**Tuning the strain normal to the plane of RuSO (Pmn2_1) by biaxial strain in the (001) plane**

This memo records a search for the biaxial strain in the (001) plane at which RuSO (Pmn2_1) reaches a strain normal to the plane of −0.7 %, give or take 0.1 %. All runs use PBEsol in VASP 6.6.1. The settings open to me are -1.6, -0.8, +0.8 and +1.6 %. Nothing in between can be run.

A first calculation at −1.6 % yields 1.5 %. It is known that a crystal that is stretched in a plane usually gets thinner across it. The value I have is too high, so I stepped to −0.8 % on the appropriate side and obtained 0.7 %. A linear estimate from the last two points puts the target near +0.60 %. I ran the closest setting, +0.8 %, and got −0.7 %. The result is within tolerance of the target, so no further runs are needed. Total: three runs.

I list the runs here in the sequence in which I carried them out.

| strain (%) | normal strain (%) |
|---|---|
| −1.6 | 1.5 |
| −0.8 | 0.7 |
| 0.8 | −0.7 |